At which pressure does the band gap of GeBiSb3S7 (P3m1) reach 0.59 eV, within 0.01 eV? I ran r2SCAN+rVV10 calculations in the unnamed code to find out. The runs are limited to the following settings: 0, 0.5, 1 and 2 GPa.

Starting at 0 GPa gives 0.65 eV.

The value from the first run is too high, and that run used the end setting of the range. So the only settings worth trying are on the opposite side. With 1 GPa the result is 0.53 eV.

A linear estimate gives about 0.50 GPa. The closest available setting is 0.5 GPa, with 0.59 eV.

That is within the tolerance, so the search stops here.